Task: among 12 crystals that contain strontium, find one with an elastic constant C11 of 319.85 GPa, within 7.00 GPa. The elastic constant C11 is calculated one candidate at a time with SevenNet-0 in SevenNet. Known from earlier calculations, the formation energy values of the candidates are as follows.

```
candidate   structure  formation energy (eV/atom)
BaSrNb2O6       Fm-3m                     -2.7961
Sr2NbAlO6      P4/mmm                     -2.9345
BaSrRu2O6      P4/mmm                     -1.7634
Sr2HfTiO6        P4/m                     -3.2860
BaSrTiRuO6     P4/mmm                     -2.4703
Sr2ZrIrO6      P4/mmm                     -2.3897
SrCa6Sn        P4/mmm                     -0.1848
SrNbRu2O6       Fm-3m                     -1.1233
Sr2Ir3O8         R-3m                     -1.4593
SrScCu10       P6/mmm                     -0.0944
BaSrHf2O6       Fm-3m                     -3.4080
SrRuO3         P4/mbm                     -1.7933
```

Earlier results for crystals that contain strontium show that a higher formation energy mostly goes with a lower elastic constant C11. This guides the choice.

A first run on SrRuO3 returns an elastic constant C11 of 206.84 GPa. Too low. A crystal with a lower formation energy comes next: Sr2HfTiO6, at -3.2860 eV/atom. It gives 264.93 GPa. To bring the value up, the next candidate has a lower formation energy: BaSrHf2O6 (-3.4080 eV/atom). It returns 322.13 GPa. That matches 319.85 GPa within the tolerance, so this is the crystal.